### Which of the crystals of space group Imm2 has the wanted minimum direct gap

The question was which of 9 crystals of space group Imm2 had a minimum direct gap of 5.904 eV, within 0.100 eV. I calculated the minimum direct gap for one candidate at a time with r2SCAN0 in VASP. The geometries came from an earlier relaxation with r2SCAN. The table below gives the known mean atomic mass of each candidate.

```
candidate  mean atomic mass (u)
Al5Sb3As2                    65
GaBiTeS2                     94
AlGa2N3                      35
AlB2N3                       15
GaSbTeS2                     77
In5Sb3As2                   109
Al3AsPN                      33
Si4Ge5Sn                     59
AlIn2N3                      50
```

Among crystals of space group Imm2, earlier results showed mean atomic mass and minimum direct gap mostly moving in opposite directions: a higher mean atomic mass usually meant a smaller minimum direct gap. This guided the choice.

1. My first pick was GaSbTeS2, with a result of 1.070 eV.
2. That was too low, so I took a crystal with a lower mean atomic mass next: AlB2N3, with a mean atomic mass of 15 u. It gave 5.880 eV.

That was within the tolerance of the target, so this crystal was the one I was looking for.